I want to know at what strain along [111] under uniaxial stress the mean nearest-neighbour distance of BP (zinc blende) comes to 1.947 Å, within 0.001 Å, and I determine this from PBE calculations run in the unnamed plane-wave code. Runs are available only at -1.5, 0, +1.5 and +3 %.

The first run, at 0 %, gives 1.970 Å. It is known that stretching a crystal usually moves its atoms apart. The value I have is too high, so I stepped to -1.5 % on the appropriate side and obtained 1.948 Å. This is close enough to the target of 1.947 Å, and the search ends after two runs.